The aim is to find the pressure that gives BaLa3Sb3S (P-6m2) a volume per atom of 37.5 Å³, to within 0.2 Å³. Runs with PBE in VASP settle the question. Runs are available only at the following settings: 0, 1.5, 3 and 6 GPa.

The search starts at 1.5 GPa, which gives 38.7 Å³. Going to 6 GPa is the natural next step, because the value is too high and pressure lowers the volume per atom. The run at 6 GPa gives 35.5 Å³.

A linear estimate from the last two runs points to about 3.2 GPa. The run is made at 3 GPa, the nearest available setting, and yields 37.5 Å³. That falls within the tolerance, which completes the search in three runs.